## Finding the biaxial strain in the (0001) plane that gives Ge2TeS (R3m) a target mean nearest-neighbour distance

Using rev-vdW-DF2 in Quantum ESPRESSO 7.5, we seek the biaxial strain in the (0001) plane for which the mean nearest-neighbour distance of Ge2TeS (R3m) comes to 2.7118 Å, allowing a tolerance of 0.0010 Å. Only the settings -0.5, 0, +0.5 and +1 % were available for the calculations, and any answer must be drawn from them.

The search opens with a run at -0.5 %, which gives 2.6893 Å. The value so far was too low. Because stretching a crystal usually moves its atoms apart, the next run used 0 %, which gave 2.6963 Å.

The straight line through the two latest points crosses the target at about +1.11 %, and the nearest available setting, +1 %, yields 2.7120 Å. This meets the target of 2.7118 Å within the tolerance, and the search stops.